The biaxial strain in the (0001) plane is sought at which the minimum direct gap of AlInO3 (R3m) comes to 2.57 eV, within 0.01 eV. The minimum direct gap is calculated with PBEsol in VASP 6.6.1. Runs can be made only at -1.5, -1, -0.5 and 0 %.

Run 1 (0 %): 2.40 eV. The starting setting was at one end of the range, and it fell short. Hence only settings on the opposite side are left, and -1 % is tried next, giving 2.51 eV. The linear estimate is about -1.55 %, and the nearest setting available is -1.5 %. It gives 2.57 eV. The result lies within the tolerance around the target 2.57 eV. The search stops after three runs.